## Which of the crystals of space group P2/m that contain sulfur has the formation energy we want

We look for a crystal with a formation energy of -0.81 eV/atom, within 0.05 eV/atom, among 12 crystals of space group P2/m that contain sulfur, calculating one candidate after another with optB88-vdW in CP2K.

The table that follows sets out the mean nearest-neighbour distance for each candidate, taken from earlier calculations.

| candidate | mean nearest-neighbour distance (Å) |
|---|---|
| ZrHfS4 | 2.5551 |
| ZrWS4 | 2.4729 |
| ZnHgPb6S8 | 2.6902 |
| TaSnS4 | 2.4999 |
| TaPtS4 | 2.4509 |
| HfSeS | 2.5946 |
| ZrHfTi2S8 | 2.4984 |
| TaV2ReS8 | 2.3910 |
| ZrSnS4 | 2.5829 |
| Ge4Te2SeS | 2.8751 |
| Sn4Te2SeS | 3.0763 |
| SnSeS | 2.6842 |

Looking at earlier results for crystals of space group P2/m that contain sulfur, a larger mean nearest-neighbour distance generally comes with a higher formation energy. This trend, limited to crystals of space group P2/m that contain sulfur, shapes the search.

The first candidate is TaV2ReS8, with a formation energy of -0.99 eV/atom. Too low, so we turn to a larger mean nearest-neighbour distance, choosing TaPtS4 (2.4509 Å), which gives -0.81 eV/atom. This is the crystal being sought, so the search ends here.